### Searching films that contain titanium for a chosen density of states near the Fermi level

We ask which of 15 films that contain titanium has a density of states near the Fermi level of 0.969 states/eV per atom, within 0.030 states/eV per atom. The density of states near the Fermi level is calculated with PBE in VASP, one candidate at a time. For each candidate, the table below lists the mean nearest-neighbour distance obtained in earlier calculations.

```
candidate,crystal structure,film,mean nearest-neighbour distance (Å)
Ti3Al2Cu(001),P2/m,20.4 Å,2.69
TiNbAl6(010),C2/m,9.6 Å,2.71
TiMoP2(010),Imm2,5.0 Å,2.40
TiMoSi2(100),–,"8 Å, Ti at the surface",2.45
TiNbO4(010),Cmmm,13.7 Å,1.96
TiSi2(010),Fddd,10.3 Å,2.52
TiPd3(0001),P6_3/mmc,4.5 Å,2.54
TiCuGe(100),Cmcm,5.6 Å,2.52
Ti3CN2(100),P2_1/m,10.5 Å,2.02
TiCu(11-20),WC type,6.8 Å,2.60
TiNiSi(001),P4/nmm,18.6 Å,2.44
Ti4Ta5Ni6(110),–,"11 Å, Ti at the surface",2.58
Ti4CN(100),Cmmm,14.1 Å,2.08
Ti2Si3Ge(100),C2,6.4 Å,2.56
HfTiN2(110),P4/mmm,6.6 Å,2.14
```

For films that contain titanium, earlier results indicate that the density of states near the Fermi level is mostly higher where the mean nearest-neighbour distance is larger. This relation helps in choosing which candidate to try.

The first candidate is Ti3CN2(100), and its density of states near the Fermi level comes out as 0.411 states/eV per atom. That falls short of the target, which points to a larger mean nearest-neighbour distance. The next candidate is TiCuGe(100) (2.52 Å), and it yields 0.879 states/eV per atom. Drawing a straight line through the two most recent results, the target corresponds to a mean nearest-neighbour distance of roughly 2.62 Å. Of the candidates left, TiCu(11-20) (2.60 Å) is nearest, and its result is 1.298 states/eV per atom. A straight line through the last two results puts the target at a mean nearest-neighbour distance of about 2.54 Å. Among the remaining candidates, TiPd3(0001) comes nearest, at 2.54 Å, and it gives 0.949 states/eV per atom. The search thus ends with this crystal, which matches the target of 0.969 states/eV per atom within the tolerance. In total it took four runs.